Target: a strain normal to the plane of 0.5 % for FeCo3 (Pmm2), within 0.1 %. The biaxial strain in the (001) plane is varied, and each run is calculated with PBEsol in SIESTA. Results can be obtained for -1, -0.5, +0.5 and +1 %, but not for intermediate or other settings.

The first run, at +0.5 %, gives −0.5 %. The current value is too low, and a crystal that is stretched in a plane usually gets thinner across it. The search therefore moves to −0.5 %, which yields 0.5 %. With the target of 0.5 % met within tolerance, no further run is needed. The search took two runs.